### Finding the strain along [001] under uniaxial stress that gives Zr2Ta5C7 (C2/m) a chosen transverse strain

At which strain along [001] under uniaxial stress does the transverse strain of Zr2Ta5C7 (C2/m) reach 0.33 %, within 0.03 %? Calculations with PBEsol in the unnamed code answer this. The available settings are -1.6, -0.8, +0.8 and +1.6 %, and no others can be run.

At +1.6 %, the first value is -0.31 %. The current result is too low, and a crystal that is stretched in one direction usually shrinks across it. The search therefore continues with -0.8 %, which gives 0.17 %. By a linear estimate from the last two runs, the target lies at about -1.60 %. The next run uses the nearest setting, -1.6 %, and gives 0.33 %. That meets the target within the tolerance, so the search finishes with three runs.